# Searching sheets that contain tin for a chosen density of states near the Fermi level

The aim is to find, among 11 sheets that contain tin, one with a density of states near the Fermi level of 0.16 states/eV per atom, within 0.01 states/eV per atom. Candidates are calculated one after another with rVV10 in the unnamed code. Known values of the mean nearest-neighbour distance, from earlier calculations, are listed for each candidate below.

| candidate | form | mean nearest-neighbour distance (Å) |
|---|---|---|
| SnPbTeSe2 | 2 layers | 2.896 |
| In2SnTe2Se2 | single layer | 2.903 |
| VPtSnS6 | 2 layers | 2.428 |
| Si6GeSn2PbC6 | single layer | 2.026 |
| ZrTaSn2Se8 | 2 layers | 2.676 |
| VSnS4 | single layer | 2.444 |
| SiSnTe | single layer | 2.956 |
| TaSnTe4 | 2 layers | 2.850 |
| TiSnSe4 | single layer | 2.632 |
| MgTiSnTe4 | 2 layers | 2.876 |
| Sn2TeSeS2 | 2 layers | 2.714 |

In sheets that contain tin, as earlier results show, the density of states near the Fermi level mostly rises with the mean nearest-neighbour distance: a larger mean nearest-neighbour distance goes with a higher density of states near the Fermi level. This guides the search.

1. SnPbTeSe2 is calculated first. The result is 0.42 states/eV per atom.
2. The value lies above the target, so the next candidate needs a smaller mean nearest-neighbour distance. VPtSnS6, with 2.428 Å, gives 0.32 states/eV per atom.
3. Since the value is too high, Si6GeSn2PbC6 is chosen next for its smaller mean nearest-neighbour distance, 2.026 Å. It gives 0.16 states/eV per atom.

This crystal is the one that was looked for, and the search ends after three runs.